Search log for Te (P3_221): which biaxial strain in the (0001) plane gives a density of 6.061 g/cm³, with a tolerance of 0.010 g/cm³? Each point is an r2SCAN+D3(BJ) calculation in VASP. Only -1.6, -0.8, 0, +0.8 and +1.6 % are available as settings for the runs.

At 0 %, the first calculation returns 6.199 g/cm³.

Current result is too high, and stretching a crystal usually lowers its density. That points to +1.6 %, which comes out at 6.064 g/cm³. This meets the tolerance. Search finished.